Searching crystals that contain sulfur for a chosen band gap

We search 11 crystals that contain sulfur for a band gap of 2.8 eV, within 0.1 eV, calculating one candidate at a time with HSE06@PBE in GPAW. Before these calculations, we relax the crystal structures with PBE. The table lists the mean atomic mass of each candidate, which we already know.

```
candidate       structure  mean atomic mass (u)
MgSO4                Cmcm                 20.06
Cd8SeS7              P3m1                 75.17
Al4Te2SeS              Pm                 59.27
ZrSeS          I2_12_12_1                 67.42
Al2CdS4               I-4                 42.09
Zn3Hg3TeSe3S2        P31m                102.21
KNbSO2               P4mm                 39.21
Rh2S3                R-3c                 60.40
NaLuS2               R-3m                 65.52
RbBiS2               R-3m                 89.64
Pb6TeS5              P2/m                127.59
```

Earlier results for crystals that contain sulfur show that those with a higher mean atomic mass mostly have a smaller band gap. We use this to guide the choice.

We start with NaLuS2, whose band gap comes out at 3.4 eV. The value is too high. Next comes Cd8SeS7, whose mean atomic mass of 75.17 u is higher, and it gives 1.5 eV. Joining the last two results with a straight line, we expect the target near a mean atomic mass of 68.57 u. The nearest candidate left is ZrSeS, with 67.42 u. It yields 2.8 eV. The result lies within the tolerance of the target, which makes this the crystal we seek.